**Search over biaxial strain in the (001) plane for a given density in WMoO6 (Fm-3m)**

PET-OMat-S calculations in UPET are used to find at which biaxial strain in the (001) plane the density of WMoO6 (Fm-3m) equals 5.329 g/cm³, within 0.010 g/cm³. Calculations can be carried out only at the following settings: 0, +1, +2 and +3 %.

The search starts at +1 %, which gives 5.423 g/cm³. Physically, stretching a crystal usually lowers its density. The value so far being too high, the next run uses +2 % and produces 5.326 g/cm³.

This is within the tolerance of the target, and the search ends. By interpolation, the setting for exactly 5.329 g/cm³ is about +1.97 %.